The question considered is which biaxial strain in the (001) plane brings the density of W3MoO12 (Pmm2) to 6.27 g/cm³, with a tolerance of 0.01 g/cm³. It is answered by PBEsol calculations in the unnamed plane-wave code. The search is restricted to the computed settings, namely -1.6, -0.8, 0, +0.8 and +1.6 %.

The search begins at +0.8 %, where the result is 6.21 g/cm³. As stretching a crystal usually lowers its density, and the value obtained so far was too low, the search continued with 0 %. The result was 6.27 g/cm³. This is within the tolerance, and the search ends here.